**Screening crystals of three elements for a target transverse speed of sound**

We sought, among 10 crystals of three elements, a crystal with a transverse speed of sound of 3.044 km/s to within 0.100 km/s. Candidates were calculated one after another with PET-OMat-S using UPET 0.3.1.

The following table gives the mean nearest-neighbour distance of the candidates, taken from earlier calculations.

```
candidate,mean nearest-neighbour distance (Å)
AlInP2 (R3m),2.4257
Hf3VO8 (Pmmm),2.1423
YAlPt (P-62m),2.7799
HfNb2O6 (P4_2/mnm),2.0364
CoNi2Cu (P4mm),2.4681
NbCrO4 (Cmmm),2.0087
MnFeB8 (C2/m),1.7739
V2WMo (Heusler),2.6652
HfV3C4 (C2/m),2.0784
Ag2AuIr (Pmm2),2.8120
```

Earlier results establish a tendency within crystals of three elements: those with a larger mean nearest-neighbour distance mostly have a lower transverse speed of sound. The candidates were chosen with this in mind.

1. The first candidate, HfV3C4, gives a transverse speed of sound of 4.532 km/s.
2. The value lies above the target. The next candidate, AlInP2, has a larger mean nearest-neighbour distance of 2.4257 Å and gives 3.175 km/s.
3. Fitting a straight line to the last two points, the target corresponds to a mean nearest-neighbour distance near 2.4592 Å. CoNi2Cu, at 2.4681 Å, is the nearest candidate left and yields 2.974 km/s.

This agrees with the target of 3.044 km/s within the tolerance, so this crystal is the one sought, identified after three runs.